Which of the 12 crystals that contain zinc has an effective electron mass of 0.22 mₑ, to within 0.02 mₑ? Calculations with PBEsol in Quantum ESPRESSO 7.5 answer this, taking one candidate at a time.

Values of band gap for the candidates, from earlier calculations:

\begin{tabular}{lrr}
\hline
candidate & structure & band gap (eV) \\
\hline
MgZn2Ga2O6 & R3m & 1.229 \\
Zn2Sn2AsP3 & C2 & 0.558 \\
Cs6ZnSnSe6 & Cm & 1.496 \\
Mg2ZnCdSe4 & Pm & 1.321 \\
ZnS & P6\_3mc & 2.123 \\
HfZnN2 & I4\_1/amd & 1.069 \\
MgZnW2O8 & P2 & 3.106 \\
MgZn2Te3 & P3m1 & 1.323 \\
ScZn2CuS4 & I-42m & 1.576 \\
Zn4Si2GeSnN8 & P1 & 1.878 \\
Zn2CdHgS4 & R3m & 0.559 \\
Mg3ZnCd2Se3S3 & P31m & 1.535 \\
\hline
\end{tabular}

The choice is guided by earlier results for crystals that contain zinc, in which a larger band gap was mostly accompanied by a larger effective electron mass.

1. Starting with Cs6ZnSnSe6, the calculated effective electron mass is 0.39 mₑ.
2. The result exceeds the target. The next candidate has a smaller band gap: MgZn2Ga2O6 (1.229 eV), giving 0.23 mₑ.

With this result the crystal matches the target of 0.22 mₑ within the tolerance, and the search stops.